Using SevenNet-l3i5 in SevenNet, we go through 10 crystals of space group P4/mmm that contain oxygen one at a time, looking for a density of 6.9 g/cm³ within 0.1 g/cm³.

The table below gives the mean atomic mass of each candidate, which is known beforehand.

```
candidate    mean atomic mass (u)
TiPbTeO2                       83
LiMg14SbO16                    23
Mg2HfTiO6                      37
Ca2TiNbO6                      32
NaTi2BiO6                      42
Ba2HfReO6                      74
Ba2TaCoO6                      61
MgCdO2                         42
CaZr2PbO6                      53
SrZr2PbO6                      57
```

We can use a trend from earlier results. For crystals of space group P4/mmm that contain oxygen, the density is mostly higher where the mean atomic mass is higher.

1. First up is NaTi2BiO6, with a density of 5.9 g/cm³.
2. Since the result is below the target, we pick CaZr2PbO6, with a higher mean atomic mass of 53 u. Result: 6.0 g/cm³.
3. The value is too low. Going to a higher mean atomic mass, the next candidate is Ba2TaCoO6 at 61 u, giving 7.3 g/cm³.
4. A straight line through the last two results puts the target at a mean atomic mass of about 59 u. Of those left, SrZr2PbO6 comes nearest (57 u), and it gives 6.4 g/cm³.

Let's close this search. Our rule and the runs so far tell us the right crystal should sit between 57 u and 61 u in mean atomic mass. There is no remaining candidate in that interval. Of everything we computed, Ba2TaCoO6 came closest, with 7.3 g/cm³.